**Candidate films with (001) faces that contain silicon for a prescribed ionisation energy**

Which of 16 films with (001) faces that contain silicon has an ionisation energy of 5.037 eV, within 0.200 eV? Calculations with HSE06@PBE in GPAW are run for one candidate at a time. The atomic positions and cell shapes had been optimised with PBEsol in advance.

The starting point is the band gap of each candidate, taken from earlier calculations. The table lists them.

```
candidate        crystal structure                    film  band gap (eV)
MgSiO3(001)                   C2/c                   7.4 Å            4.9
Zr3Si3S4O8(001)                  –   8 Å, S at the surface            2.4
SiGeN2O(001)                  P2_1                  19.2 Å            4.3
Si2GeN4(001)                P2_1/m                  13.6 Å            4.5
Si2Te3O10(001)                   –  9 Å, Si at the surface            4.9
Si5Se2O8(001)                    –  9 Å, Se at the surface            3.5
SiGe7(001)                    C2/m         8.0 Å, H-capped            1.7
Si(001)                    diamond        21.7 Å, H-capped            1.4
SiGeO4(001)                 P2_1/c                   9.4 Å            4.5
Si3GeO8(001)                  Immm                   9.1 Å            4.1
SiO2(001)                   rutile                   9.4 Å            4.5
ZrSiO4(001)                      –  13 Å, O at the surface            6.3
ZnSiO3(001)                   C2/m                  11.0 Å            4.8
BaSiN2(001)                   Cmce                  11.3 Å            3.1
Al2Si2O7(001)                 C2/c                  13.2 Å            6.6
Hf3Si2O10(001)                   –  8 Å, Si at the surface            5.3
```

The choice among candidates rests on a trend seen earlier for films with (001) faces that contain silicon. There, a higher ionisation energy mostly accompanies a larger band gap.

For the first candidate, Zr3Si3S4O8(001), the ionisation energy is 6.477 eV. The target lies below this value. The next crystal should have a smaller band gap, and Si(001), at 1.4 eV, is chosen. Its result is 5.106 eV. This crystal is therefore the one sought, and the search ends.